**Finding the pressure that gives Y2GaInO6 (P-6m2) the band gap we want**

The question here is simple: which pressure gives Y2GaInO6 (P-6m2) a band gap of 3.73 eV, to within 0.01 eV? We answer it step by step with HSE06@PBE calculations in GPAW 26.7.0. A separate method, PBE, was used to relax the crystal structures before these calculations were run. We are limited to a fixed set of settings here, namely 0, 1.5, 3 and 6 GPa, so no other values can be chosen.

Starting at 0 GPa, we obtain 3.67 eV. Our first run sat at one end of the range of settings, and the value it gave was too low. The only way forward is towards the other end, so we try 1.5 GPa next and obtain 3.73 eV. This is within the tolerance, so the search ends here.